Target: mean nearest-neighbour distance of 2.15 Å, tolerance 0.05 Å, among 13 crystals of space group P4/mmm. Mean nearest-neighbour distance is computed per candidate, using SevenNet-l3i5 in SevenNet. Candidates with their known mean atomic mass:

\begin{tabular}{lr}
\hline
candidate & mean atomic mass (u) \\
\hline
SrCaZr2O6 & 41 \\
BaHfAl2O6 & 47 \\
Sr2RuSnO6 & 49 \\
GaInTe2 & 110 \\
Fe2Co2N & 49 \\
BaSrTi2O6 & 42 \\
CaSiB12 & 14 \\
Sr3Zr2HfO9 & 51 \\
Ti4Co5Pt & 68 \\
Sr5AlHg4 & 127 \\
Cs2AuPBr6 & 97 \\
LiGaO2 & 27 \\
CsZr2InO6 & 53 \\
\hline
\end{tabular}

Earlier results on crystals of space group P4/mmm show a trend: where mean atomic mass is higher, mean nearest-neighbour distance is mostly larger. Candidates are chosen with this in mind. Run 1, Cs2AuPBr6: 2.87 Å. This is too high, so a crystal with a lower mean atomic mass comes next: Sr2RuSnO6, whose mean atomic mass is 49 u. It gives 2.17 Å. Target met. This crystal ends the search after two runs.